# Setting the mean nearest-neighbour distance of Al2O3 (R-3c) by biaxial strain in the (11-20) plane

At what biaxial strain in the (11-20) plane does the mean nearest-neighbour distance of Al2O3 (R-3c) reach 1.872 Å, within 0.001 Å? We answer this with optB88-vdW calculations in CP2K. We can carry out calculations at -0.75, 0, +0.75 and +1.5 %, and at no other settings.

The run at 0 % comes out at 1.868 Å. Stretching a crystal usually moves its atoms apart, as is well established. With the value too low, the search moves to +1.5 % and obtains 1.872 Å. This is close enough to 1.872 Å, and the search ends after two runs.